Using r2SCAN as run in VASP, calculations are performed for Mg2FeH6 (Fm-3m) at several values of the pressure until its density lies within 0.03 g/cm³ of 3.02 g/cm³. Only the settings 0, 5, 10 and 20 GPa are available for the runs.

The first calculation, at 0 GPa, gives 2.87 g/cm³. Pressure raises the density, as is known from physics. With the current value too low, this fixes the side on which the next setting lies, and 5 GPa was therefore run. Its result was 3.03 g/cm³. With this result the target of 3.02 g/cm³ is met within the tolerance, and the search ends.